### Finding a crystal with a set effective hole mass among crystals that contain aluminium

This brief looks among 13 crystals that contain aluminium for one with an effective hole mass of 0.613 mₑ, with a tolerance of 0.030 mₑ. Runs use r2SCAN in the unnamed plane-wave code, one candidate at a time. Known minimum direct gaps from earlier calculations, one per candidate:

```
candidate	structure	minimum direct gap (eV)
Al2In4As5P	P3m1	0.8
AlGa3Sb2As2	Cmm2	0.5
AlGa2As2P	Pm	1.7
Al3In2N5	Immm	2.7
Ga3AlN4	Cm	2.9
Li2AlGaO4	C2/m	6.0
Sc2AlInN4	R-3m	2.5
Ti2AlPt2P	R3m	0.9
AlGa2In2P5	R3m	1.3
HfAlCN	P3m1	0.4
AlGa5P6	C222	1.9
AlGaInP3	P3m1	1.5
AlIn2N3	C2/m	1.7
```

Within crystals that contain aluminium, earlier results link a larger minimum direct gap to a larger effective hole mass in most cases. I let this steer the search.

First, AlGa3Sb2As2: 0.116 mₑ. That is too low, so I turn to a crystal with a larger minimum direct gap: Al3In2N5, at 2.7 eV. It gives 0.604 mₑ. The result is close enough to 0.613 mₑ. I take this crystal as the answer.